**Search over biaxial strain in the (001) plane for a set density of CoSi (P2_13)**

The question is which biaxial strain in the (001) plane brings the density of CoSi (P2_13) to 6.065 g/cm³, within 0.020 g/cm³. Calculations with GFN1-xTB in tblite answer it. Runs are possible only at -1.5, 0, +1.5 and +3 %.

Starting at 0 % yields 6.290 g/cm³.

The value so far is too high. It is known that stretching a crystal usually lowers its density. This points to +1.5 %. The run there gave 6.178 g/cm³.

A straight line through the last two runs reaches the target near +3.0 %. The nearest available setting is +3 %. It gives 6.069 g/cm³.

The value falls inside the tolerance. The search took three runs in all.

Below is the full list of runs, from first to last.

| strain (%) | density (g/cm³) |
|---|---|
| 0 | 6.290 |
| 1.5 | 6.178 |
| 3 | 6.069 |